Tuning the width of the top valence band of BeTe (zinc blende) by isotropic strain

For BeTe (zinc blende), the question was at which isotropic strain its width of the top valence band would equal 3.28 eV, to within 0.02 eV. Runs with r2SCAN in the unnamed code were made to answer it. The calculations were restricted to the settings -2, -1, -0.5 and 0 %, and no other values were accessible.

The first run, at -2 %, gave 3.54 eV. Since the first run was at the limit of the range and gave too high a value, every remaining candidate lay on one side of it. The following run used -1 % and returned 3.38 eV. A linear estimate from the last two runs put the target at about -0.38 %, so the next run was made at the nearest available setting, -0.5 %. It gave 3.31 eV. That step moved towards the target without reaching it, and a run further on, at 0 %, gave 3.23 eV. Although the target of 3.28 eV fell between the results for the neighbouring settings -0.5 % and 0 %, both missed it by more than the tolerance. The best of them was -0.5 %, which gave 3.31 eV. A linear estimate put the target at about -0.31 %.